The task is to find which of 10 crystals that contain zinc has a shear modulus of 86 GPa, give or take 2 GPa. Each candidate is calculated in turn with SevenNet-0+D3(BJ), using SevenNet 0.13.0.

Earlier calculations already provide the volume per atom of each candidate, as listed below.

```
candidate,volume per atom (Å³)
ZnCdBr4 (C2/m),27.300
LaZnPO (P4/nmm),17.460
Mg10ZnCdO12 (P-1),9.728
MgZnF4 (P-42_1m),11.527
ZnSnO3 (C2/m),12.902
ZnSn7O8 (Cm),16.850
ZnO (zinc blende),12.147
Sc2ZnSe2S2 (Cmm2),25.675
Zn5Te2Se2S (R3m),24.110
HfZn2O4 (spinel),11.800
```

Among crystals that contain zinc, a larger volume per atom has mostly gone together with a lower shear modulus in earlier results, and the search makes use of this. For Zn5Te2Se2S, tried first, the shear modulus is 18 GPa. The result is below the target. Turning to a crystal with a smaller volume per atom, we pick MgZnF4 (11.527 Å³) and get 40 GPa. The last result lies below the target, which calls for a smaller volume per atom. The candidate Mg10ZnCdO12, at 9.728 Å³, yields 85 GPa. The value now falls within the accepted range around the target, so this is the crystal the search was after.